The aim is to find the pressure at which the band gap of MgSn5O6 (Pm) reaches 0.68 eV, within 0.03 eV. This is determined by calculations with r2SCAN+D3(BJ) in VASP. The admissible settings for a run are limited to 0, 2.5, 5 and 7.5 GPa.

Starting at 0 GPa, the calculation gives 1.16 eV. At the limit of the range the value obtained was higher than required. The search therefore moves inward to 5 GPa, for which the calculation gives 0.67 eV.

This result lies within the tolerance, and the search ended. Interpolation between the runs places exactly 0.68 eV at about 4.90 GPa.